Tuning the band gap of Cs2AgBiBr6 (Fm-3m) by share of Br replaced by I

Cs2AgBiBr6 (Fm-3m), band gap. Want 0.70 eV, within 0.01 eV. Will scan share of Br replaced by I. PBEsol calculations in VASP. We can compute at 0, 33.3, 66.7, 83.3 and 100 % and at no other settings.

Started at 83.3 %. Result: 0.68 eV.

Too low. One run does not show which way to go. Second run at 66.7 %: 0.73 eV.

66.7 % and 83.3 % are neighbours, and the target of 0.70 eV falls between their results. Neither is close enough. The search ends without a match. Best is 83.3 %, at 0.68 eV. Linear interpolation gives about 77 % for the target.